Thickness of a film with (101) faces as a control parameter for the mean nearest-neighbour distance of WSi2 (I4/mmm)

This section determines which thickness of a film with (101) faces brings the mean nearest-neighbour distance of WSi2 (I4/mmm) to 2.5679 Å within 0.0010 Å, using PBEsol in GPAW. Calculations are available only at 5.9, 8.9, 11.9 and 14.8 Å.

Beginning at 5.9 Å, the calculation returns 2.5394 Å. A value that is too low at the extreme setting of the range leaves only one direction open. The search continued with 8.9 Å and obtained 2.5507 Å. Moving further in the same direction, to 11.9 Å, gives 2.5612 Å. This moved toward the target without reaching it. Continuing in the same direction to 14.8 Å gives 2.5682 Å. This satisfies the tolerance around the target 2.5679 Å, and the search concludes after four runs.